Target: a defect formation energy of 1.8 eV, tolerance 0.1 eV, among 10 sulfur vacancies. The calculations use PBE+D3(BJ) in GPAW and treat one candidate at a time. From earlier calculations, the candidates have the following maximum shifts of a host atom:

```
candidate   crystal structure                                                                 defect  max. shift of a host atom (Å)
ZrHfSn2S8                P3m1                              S vacancy (site 2 of 8), cell of 35 atoms                            0.7
TaW3SeS7                 P3m1                              S vacancy (site 2 of 7), cell of 35 atoms                            0.0
Ga4SeS3                  P3m1                              S vacancy (site 2 of 3), cell of 31 atoms                            0.2
MoS2                 P6_3/mmc  S vacancy, +2.4% biaxial strain in the (0001) plane, cell of 23 atoms                            0.1
HfTiSn2S8                P3m1                              S vacancy (site 4 of 8), cell of 35 atoms                            0.7
W2TeS3                   P3m1                              S vacancy (site 2 of 3), cell of 23 atoms                            0.1
TaWS4                   P-6m2                              S vacancy (next to 3 W), cell of 23 atoms                            0.0
ZrHf3Se3S5                 Pm                              S vacancy (site 2 of 5), cell of 23 atoms                            0.1
MoSeS                    P3m1                              S vacancy (site 4 of 4), cell of 35 atoms                            0.1
NbW2MoS8                P-6m2                              S vacancy (site 3 of 4), cell of 35 atoms                            0.0
```

For sulfur vacancies, earlier results link a larger maximum shift of a host atom to a lower defect formation energy in most cases. The search uses this to pick candidates.

We start with the S vacancy in TaW3SeS7. Its defect formation energy comes out as 3.7 eV. That is too high, so the next candidate has a larger maximum shift of a host atom: the S vacancy in ZrHfSn2S8, at 0.7 Å. It gives 1.8 eV. This crystal is the one the search looks for, and the search ends after two runs.